On the minimum direct gap of crystals of space group R32 and the search for a target value

To identify which of 13 crystals of space group R32 has a minimum direct gap of 4.1 eV within 0.1 eV, we compute the minimum direct gap of individual candidates sequentially with LDA in VASP 6.6.1. The following table gives the known mean atomic mass for all candidates.

```
candidate  mean atomic mass (u)
SiO2                       20.0
BaHfAl2O6                  46.6
TaNbCu2O6                  49.7
LaAl2BiO6                  49.8
MgHfAl2O6                  35.3
Ag3AuS2                    97.5
SrTiAl2O6                  28.5
ZrAl2PbO6                  44.8
LaLuAl2O6                  46.4
LaYAl2O6                   37.8
GaInO3                     46.5
ScGaO3                     32.5
SrZrAl2O6                  32.9
```

The choice of the next candidate is informed by earlier results for crystals of space group R32, in which the minimum direct gap tends to be smaller where the mean atomic mass is higher.

For the first candidate, BaHfAl2O6, the calculation yields 3.2 eV. This result is too low, so a crystal with a lower mean atomic mass is chosen next: MgHfAl2O6, with a mean atomic mass of 35.3 u. It gives 3.9 eV. A linear estimate from the two most recent results suggests a mean atomic mass of approximately 32.1 u. The nearest remaining candidate is ScGaO3, with 32.5 u, which yields 4.1 eV. With this result, the desired crystal has been found after three runs in total.